Which of 11 crystals of space group R-3 reaches an elastic constant C33 of 39.4 GPa, within 8.0 GPa? To answer this, I computed the elastic constant C33 of one candidate at a time with SevenNet-l3i5 in SevenNet 0.13.0. Table 1 lists the volume per atom of each candidate, taken from earlier calculations.

| candidate | volume per atom (Å³) |
|---|---|
| TaNbAg2O6 | 12.6 |
| LiBiO3 | 13.1 |
| Lu6AlGaO12 | 12.7 |
| Li2NbBiO6 | 11.7 |
| Lu4Ti3O12 | 11.3 |
| Li2NbSbO6 | 11.0 |
| Li2NbAsO6 | 10.0 |
| Li2NbVO6 | 10.3 |
| VAl3O6 | 9.2 |
| Ti2SnPbO6 | 15.8 |
| Li2NbBiS6 | 21.4 |

Earlier results for crystals of space group R-3 show that those with a larger volume per atom mostly have a lower elastic constant C33. I used this trend to guide the choice of candidates. My first calculation was for Lu6AlGaO12, giving 221.1 GPa. With the result too high, I selected Li2NbBiS6, which has a larger volume per atom of 21.4 Å³. It yielded 38.5 GPa. This agrees with 39.4 GPa within the tolerance, so no further candidates needed to be examined.